We looked for the biaxial strain in the (001) plane at which YAl3O6 (C2/m) has a volume per atom of 10.81 Å³, to within 0.03 Å³, using r2SCAN in VASP. Only the settings -3.6, -2.4, -1.2 and 0 % were available for the runs.

At 0 %, the first calculation gave 11.35 Å³.

Because stretching a crystal usually gives it more volume and the last result was too high, the next setting followed directly: -1.2 %. Its run gave 11.17 Å³.

A straight line through the last two runs reached the target at about -3.6 %. The nearest available setting was -3.6 %, which gave 10.82 Å³.

That result met the target of 10.81 Å³, and no further runs were made.